Which of the crystals with the rock-salt structure has the wanted Fermi velocity?

Here the question is which of 10 crystals with the rock-salt structure reaches a Fermi velocity of 3.63 ×10⁵ m/s, give or take 0.30 ×10⁵ m/s. The Fermi velocity is computed for one candidate at a time, with PBE in CP2K. The following table collects the volume per atom of the candidates, as obtained in earlier calculations.

```
candidate  volume per atom (Å³)
TiGe                     17.608
SiSn                     23.002
LaBi                     37.092
AlSb                     24.064
InC                      14.255
NiH                       6.449
PtSe                     18.673
CoO                       9.665
AgF                      15.911
NbGe                     18.362
```

The choice is guided by earlier results for crystals with the rock-salt structure, in which a larger volume per atom mostly goes with a higher Fermi velocity. The first candidate is AgF, and its Fermi velocity comes out as 2.01 ×10⁵ m/s. The result is too low. Going to a larger volume per atom leads us to PtSe (volume per atom 18.673 Å³), with a result of 10.68 ×10⁵ m/s. We next take TiGe, whose volume per atom of 17.608 Å³ is closest to the linear estimate of 16.427 Å³ from the last two results. It gives 3.50 ×10⁵ m/s. This crystal meets the target within the tolerance, and no further candidates need to be checked.